Among 8 crystals of space group P4/mmm that contain carbon, we look for a Young's modulus of 213.06 GPa, within 10.00 GPa. The Young's modulus of each candidate is calculated in turn, with PBE in the unnamed code. For each candidate, the formation energy is known from previous calculations. We list these values first.

| candidate | formation energy (eV/atom) |
|---|---|
| Nb2SiC | -0.009 |
| V2SiC | 0.197 |
| TaMoC2 | -0.273 |
| TiWC2 | -0.483 |
| Ta2SiC | 0.094 |
| HfTaC2 | -0.838 |
| TiNbC2 | -0.786 |
| W2SiC | 0.836 |

The search is guided by a trend seen in earlier results for crystals of space group P4/mmm that contain carbon, where a higher formation energy mostly goes with a lower Young's modulus.

We start with V2SiC. Its Young's modulus is 230.52 GPa. To bring the result down, we pick a crystal with a higher formation energy, namely W2SiC at 0.836 eV/atom. The calculation gives 207.56 GPa. This crystal meets the target of 213.06 GPa within the tolerance, so it is the one we were looking for. The search took two runs.